Search for a wanted lattice parameter a among crystals with the cubic Laves structure

We look for a crystal with a lattice parameter a of 7.33 Å, within 0.06 Å, among 12 crystals with the cubic Laves structure. Candidates are calculated one at a time with PBEsol, using the unnamed plane-wave code. The known mean atomic mass of all candidates is listed below.

<table>
<tr><th>candidate</th><th>mean atomic mass (u)</th></tr>
<tr><td>ScAl2</td><td>32.97</td></tr>
<tr><td>ZrIr2</td><td>158.55</td></tr>
<tr><td>TiBe2</td><td>21.96</td></tr>
<tr><td>PbAu2</td><td>200.38</td></tr>
<tr><td>Mg2Sn</td><td>55.77</td></tr>
<tr><td>CaIr2</td><td>141.51</td></tr>
<tr><td>LaRu2</td><td>113.68</td></tr>
<tr><td>ZrV2</td><td>64.37</td></tr>
<tr><td>NbCo2</td><td>70.26</td></tr>
<tr><td>BiAu2</td><td>200.97</td></tr>
<tr><td>ZrZn2</td><td>73.99</td></tr>
<tr><td>CsBi2</td><td>183.62</td></tr>
</table>

The selection is guided by a trend seen in earlier results for crystals with the cubic Laves structure: a higher mean atomic mass mostly comes with a larger lattice parameter a. The search begins with TiBe2. Its lattice parameter a is 6.37 Å. The result is below the target. We therefore move to a crystal with a higher mean atomic mass, namely LaRu2 (113.68 u), which gives 7.60 Å. A linear estimate from the last two results places the target near a mean atomic mass of 93.55 u. The closest remaining candidate is ZrZn2 (73.99 u), which gives 7.28 Å. The result lies within the tolerance, which makes this the crystal the search set out to find.